## The share of S replaced by Bi at which NbMoSe2S2 (P-6m2) reaches the wanted distance to the site's neighbours

We looked for the share of S replaced by Bi that brings the distance to the site's neighbours of NbMoSe2S2 (P-6m2) to 2.982 Å, with a tolerance of 0.030 Å, using PBE+D3(BJ) in the unnamed plane-wave code. The runs were limited to 0, 5.56, 12.5 and 25 %, so no other settings were available to us.

The first run, at 12.5 %, gives 2.869 Å. The result is too low. With only one point the direction is unclear, so we checked 25 % as well: 2.990 Å. That lies within the tolerance of the target, so no more runs are needed.